**Tuning the density of Th2Zn (I4/mcm) by share of Th replaced by La**

At which share of Th replaced by La does the density of Th2Zn (I4/mcm) reach 9.306 g/cm³, within 0.200 g/cm³? We answer this with PBEsol calculations in the unnamed plane-wave code. Only the settings 0, 25, 50, 75 and 100 % are available for runs.

Starting at 100 % gives 7.048 g/cm³. The first result, taken at an end of the range, was too low. This leaves only one direction open. Running with 50 % gives 9.236 g/cm³. This falls within the tolerance. The search is complete after two runs.